The task is to determine the share of S replaced by Se that brings the density of Cu3AsS4 (P-43m) to 4.953 g/cm³ ± 0.060 g/cm³, by calculations with PBEsol in the unnamed code. No setting other than 0, 25, 50, 75 and 100 % is available for a run.

Starting at 50 %, the calculation returns 5.224 g/cm³. Since the value is too high and one run cannot indicate the direction, 100 % is tried next and gives 5.747 g/cm³. A linear estimate from the last two results puts the target near 24 %. The closest setting available, 25 %, gives 4.920 g/cm³. This is within the tolerance, and the search ends.

The following table summarises each run in turn, from first to last.

```
share replaced (%)  density (g/cm³)
50                            5.224
100                           5.747
25                            4.920
```